# Finding a crystal with a set electron affinity among films with (100) faces

The question was which of 15 films with (100) faces has an electron affinity of 4.117 eV, within 0.100 eV. We calculated the electron affinity for one candidate at a time with PBE in VASP. The structures used here had been relaxed beforehand with r2SCAN. Each candidate's band gap had been calculated earlier. These values are given below.

| candidate | crystal structure | film | band gap (eV) |
|---|---|---|---|
| SiGe2(100) | C2/m | 11.9 Å, H-capped | 0.975 |
| ZrO2(100) | P4_2/nmc | 3.6 Å | 3.559 |
| AlGa4As5(100) | Imm2 | 8.1 Å | 1.075 |
| GaAlN2(100) | P-4m2 | 14.1 Å | 2.094 |
| SiGe5(100) | I-4m2 | 4.0 Å, H-capped | 1.957 |
| BaClF(100) | P4/nmm | 10.9 Å | 4.859 |
| SiSn(100) | Imm2 | 8.4 Å, H-capped | 1.120 |
| Si2Ge3Sn(100) | I-4m2 | 8.1 Å, H-capped | 0.844 |
| SnPb2Se3(100) | Immm | 8.5 Å | 0.948 |
| MgSb2O6(100) | P4_2/mnm | 7.0 Å | 1.940 |
| In3SbAsP(100) | Imm2 | 10.9 Å | 0.488 |
| PbSbS2Br(100) | C2/m | 6.8 Å | 0.372 |
| LaTaSiGeO8(100) | I-4m2 | 3.5 Å | 1.964 |
| MgHg2Te3(100) | I-4m2 | 9.2 Å | 1.013 |
| KH2N(100) | P4_2/ncm | 12.4 Å | 2.036 |

Among films with (100) faces, a larger band gap had mostly gone with a smaller electron affinity in earlier results, and we chose candidates accordingly.

The first candidate was SiGe2(100), and its electron affinity came out as 3.372 eV. Too low. The next candidate, PbSbS2Br(100), had a smaller band gap of 0.372 eV and came out at 4.758 eV. The last two results, on a straight line, pointed to a band gap of about 0.651 eV. Among those left, In3SbAsP(100) (0.488 eV) was nearest. Its result was 4.139 eV. That matched the target of 4.117 eV, and no further crystals were checked.